### Which biaxial strain in the (100) plane gives Ti2NbCN2 (Amm2) the in-plane stress we want?

Calculations with r2SCAN, run in VASP, are used here to find the biaxial strain in the (100) plane that brings the in-plane stress of Ti2NbCN2 (Amm2) to -8.00 GPa within 0.70 GPa. Runs are possible at -1, -0.5, +0.5 and +1 %, and at no other settings.

The search opens at -0.5 %, with a result of -3.77 GPa.

It is well established that more stretching needs more tensile stress. Given that the current value is too high, -1 % is the natural next choice, and it yields -7.73 GPa.

Close enough: the search is complete.